The minimum direct gap was to come to 0.93 eV, within 0.04 eV, for one of 12 crystals that contain germanium. The candidates were calculated singly with r2SCAN+rVV10 in VASP 6.6.1. The structures used here came from an earlier relaxation with rVV10.

The table below lists the known mean atomic mass of each candidate.

```
candidate          mean atomic mass (u)
GeSnS2 (Pmn2_1)                   63.86
PtGeSe2S2 (P2/m)                  81.63
GeSe (rock salt)                  75.80
GeBiSb3Te7 (P3m1)                128.34
GeSnTe2 (Pmn2_1)                 111.63
In3GeSbS7 (P3m1)                  63.61
GeBi3SbTe7 (P3m1)                142.88
Ge4TeSe2S (Pm)                    76.02
Sc2Ge2Te5 (P-3m1)                 97.02
GeBi2Te4 (R3m)                   143.00
GeBi2Te2S2 (R3m)                 115.70
GeSe (wurtzite)                   75.80
```

For crystals that contain germanium, a higher mean atomic mass had mostly gone with a smaller minimum direct gap in earlier results, and this was used to decide which candidate to try.

1. First, In3GeSbS7 was calculated: 1.12 eV.
2. Being too high, the result pointed to a higher mean atomic mass. Ge4TeSe2S (76.02 u) was calculated next and gave 0.91 eV.

That result was within the tolerance, and the search among the crystals ended with this one.